Looking for the biaxial strain in the (111) plane that puts the density of Cs (bcc) at 2.008 g/cm³ to within 0.007 g/cm³, using PBEsol calculations in GPAW. The available settings are limited to -3, -1.5, 0, +1.5 and +3 %, and the answer must be sought among these.

Run 1 at 0 % gives 2.037 g/cm³.

The value so far is too high. Since stretching a crystal usually lowers its density, the next run uses +1.5 %, which gives 2.007 g/cm³. This falls within the tolerance of the target, and the search ends after two runs.